At which pressure does the band gap of LiV4BiO12 (P-1) reach 1.775 eV, to within 0.020 eV? Calculations with LAK in VASP can answer that. The calculations can only be run at a fixed set of settings: 0, 2.5, 5, 7.5 and 10 GPa.

The search opens at 0 GPa, with a result of 1.970 eV. With the first run at a limit of the range and its value too high, the remaining candidates all lie on one side. Trying 5 GPa next gives 1.736 eV. One result at 0 GPa is on one side of the target, one at 5 GPa on the other. A run at 2.5 GPa in between gives 1.838 eV. Neither 2.5 GPa nor 5 GPa lands within the tolerance, although these neighbouring settings give results on either side of 1.775 eV. The nearer one is 5 GPa, with 1.736 eV. Interpolating in a straight line, the target would be reached at about 4.0 GPa.